## Selecting among crystals that contain chlorine by band gap

To find which of 13 crystals that contain chlorine has a band gap of 2.398 eV within 0.100 eV, candidates are calculated singly with HSE06@PBE in GPAW. All calculations use crystal structures relaxed previously with r2SCAN+D3(BJ). Known values of the mean atomic mass for all candidates are given below.

| candidate | mean atomic mass (u) |
|---|---|
| HfCl4 (P2/c) | 64 |
| HfSnCl8 (P-1) | 58 |
| HfSnCl8 (P2) | 58 |
| ZnCdBr2Cl2 (Cm) | 68 |
| BiSCl (Pnma) | 92 |
| Bi2S2ICl (Pmn2_1) | 107 |
| AsCl3 (P2_12_12_1) | 45 |
| Bi2Se2ICl (Pmn2_1) | 123 |
| MgCd2Cl6 (P-31m) | 51 |
| Bi4Se3SCl4 (Pm) | 104 |
| ZrCl4 (P2/c) | 47 |
| Be4IBr6Cl (Pm) | 56 |
| AlCl3 (C2/m) | 33 |

For crystals that contain chlorine, earlier results link the mean atomic mass to the band gap: where the mean atomic mass is higher, the band gap is mostly smaller. The choice of candidates follows this.

The search starts with HfSnCl8 (P-1), which gives 3.915 eV. The result exceeds the target. BiSCl, whose mean atomic mass is higher at 92 u, follows and gives 2.493 eV. This is the crystal that was looked for, and the search ends.